The question is which of 13 crystals of four elements reaches a shear modulus of 57.68 GPa within 2.00 GPa. Each candidate gets its own SevenNet-l3i5+D3(BJ) calculation in SevenNet 0.13.0. The mean nearest-neighbour distance of each candidate is known from earlier calculations:

```json
[
  {"candidate": "Hf2SnSe4S2 (Cm)", "mean nearest-neighbour distance (Å)": 2.610},
  {"candidate": "GdY3Sc4O12 (Pm)", "mean nearest-neighbour distance (Å)": 2.122},
  {"candidate": "Mg3Cd3Se2S4 (Cm)", "mean nearest-neighbour distance (Å)": 2.634},
  {"candidate": "CeCuSiH (P-3m1)", "mean nearest-neighbour distance (Å)": 2.115},
  {"candidate": "In2Cd3SnO8 (Cm)", "mean nearest-neighbour distance (Å)": 2.121},
  {"candidate": "K2AgAuO4 (P-1)", "mean nearest-neighbour distance (Å)": 2.173},
  {"candidate": "LuScNi2Sb2 (R3m)", "mean nearest-neighbour distance (Å)": 2.626},
  {"candidate": "LaTaPb2O6 (R-3)", "mean nearest-neighbour distance (Å)": 2.163},
  {"candidate": "Ba2Zr2Ti3O12 (R-3)", "mean nearest-neighbour distance (Å)": 2.013},
  {"candidate": "Bi2Sb2Te5Se (Pm)", "mean nearest-neighbour distance (Å)": 2.958},
  {"candidate": "YTaBr7F (P1)", "mean nearest-neighbour distance (Å)": 2.434},
  {"candidate": "Mg4Cd3Se3S4 (R3m)", "mean nearest-neighbour distance (Å)": 2.494},
  {"candidate": "TiSnPb2O6 (P4mm)", "mean nearest-neighbour distance (Å)": 2.069}
]
```

Earlier results for crystals of four elements show that those with a larger mean nearest-neighbour distance mostly have a lower shear modulus. I use this to guide the choice.

For Bi2Sb2Te5Se, the first candidate, I get 15.69 GPa.

The result is too low. Next is YTaBr7F, whose mean nearest-neighbour distance is smaller at 2.434 Å, and it gives 4.42 GPa.

Against the rule of thumb, YTaBr7F takes the value further from the target. So the mean nearest-neighbour distance is not the only factor, and the search continues. To bring the value up I go to a smaller mean nearest-neighbour distance: Ba2Zr2Ti3O12 at 2.013 Å gives 59.00 GPa.

This is the crystal I was looking for.